At what biaxial strain in the (10-10) plane does the minimum direct gap of AlH3 (R-3c) reach 2.12 eV, to within 0.03 eV? We answer this with calculations using LDA in GPAW. Runs are available only at -1, 0, +1 and +2 %, and no intermediate settings may be used.

At 0 %, the starting point, the result is 2.55 eV. We are above the target and do not yet know the direction to move in, so we calculate at +2 % as well and get 2.13 eV. Since this is close enough to the target of 2.12 eV, no further runs are needed.